# Control of density in ZrAl2O5 (Cmcm) by biaxial strain in the (001) plane

For ZrAl2O5 (Cmcm), the biaxial strain in the (001) plane is sought at which the density equals 4.035 g/cm³ to within 0.007 g/cm³. Each run uses rigid-ion Morse in LAMMPS 22 Jul 2025. The available settings are limited to 0, +1, +2 and +3 %.

At +2 %, the first run yields 4.077 g/cm³. Given that stretching a crystal usually lowers its density and that the present value is too high, the next run uses +3 %. Its result is 4.032 g/cm³. With this result inside the tolerance, the search is complete after two runs. Interpolation between the runs places exactly 4.035 g/cm³ at about +2.93 %.